**The biaxial strain in the (001) plane at which GeO2 (Pbcn) attains a prescribed density**

This search seeks the biaxial strain in the (001) plane for which the density of GeO2 (Pbcn) equals 6.268 g/cm³ within 0.010 g/cm³. All runs are PBEsol calculations in SIESTA. Only the settings -1.5, -0.75, 0, +0.75 and +1.5 % are available for calculation.

The search starts at 0 %, which gives 6.169 g/cm³.

The search has so far given a value that is too low. We used the fact that stretching a crystal usually lowers its density to choose the next setting. That setting is -0.75 %. The result is 6.229 g/cm³.

The last two runs, joined by a straight line, point to about -1.24 %. The closest available setting, -1.5 %, gives 6.289 g/cm³.

The search stops at the neighbouring settings -1.5 % and -0.75 %. The target of 6.268 g/cm³ lies between the two results. Neither of them is within the tolerance. We report -1.5 % as the closest, with 6.289 g/cm³. A straight-line estimate between the two gives about -1.24 %.